Adjusting biaxial strain in the (001) plane to reach a target in-plane stress for BaSr3Pb4 (Cm)

Question: at which biaxial strain in the (001) plane does the in-plane stress of BaSr3Pb4 (Cm) reach −0.7 GPa, within 0.1 GPa? Answered with PBE calculations in VASP 6.6.1. Runs are limited to -1, -0.5, +0.5 and +1 %.

First run at +1 %: 0.6 GPa. The last result is too high, and more stretching needs more tensile stress. The next run therefore uses +0.5 % and gives 0.3 GPa. Drawing a straight line through the last two results gives about −1.17 %. −1 % is the nearest setting and yields −0.7 GPa. That is near enough to −0.7 GPa, so the search ends after three runs.